**Matching of a target mean nearest-neighbour distance within a set of crystals of space group Fddd that contain sulfur**

The task is to identify which of 8 crystals of space group Fddd that contain sulfur has a mean nearest-neighbour distance of 2.5248 Å within 0.0400 Å. Candidates are calculated one after another with PBE, using VASP. The table below summarizes the mean atomic mass of each candidate, which does not need to be calculated.

| candidate | mean atomic mass (u) |
|---|---|
| K2VAgS4 | 46 |
| K2NbAgS4 | 51 |
| K2AgSbS4 | 55 |
| Rb2Pd3S4 | 69 |
| Na2SO4 | 20 |
| K2TaAgS4 | 62 |
| Ag2SO4 | 45 |
| LiAuS | 79 |

In earlier results for crystals of space group Fddd that contain sulfur, the mean atomic mass and the mean nearest-neighbour distance mostly increase together. This relation, limited to crystals of space group Fddd that contain sulfur, served as a guide in the search. The first candidate is K2AgSbS4, for which a mean nearest-neighbour distance of 2.6516 Å is obtained. Since the value is too high, the search moves to a lower mean atomic mass. For K2NbAgS4, with 51 u, 2.6065 Å is obtained. A linear estimate from the two most recent results points to a mean atomic mass of about 44 u. The nearest remaining candidate is Ag2SO4, with 45 u, for which 1.7275 Å is obtained. Assuming a linear relation between the last two points, the target corresponds to a mean atomic mass of roughly 50 u. Among the candidates left, K2VAgS4 is closest at 46 u, and it yields 2.5092 Å. As this value lies within the tolerance of the target, the search among the crystals was concluded with this candidate.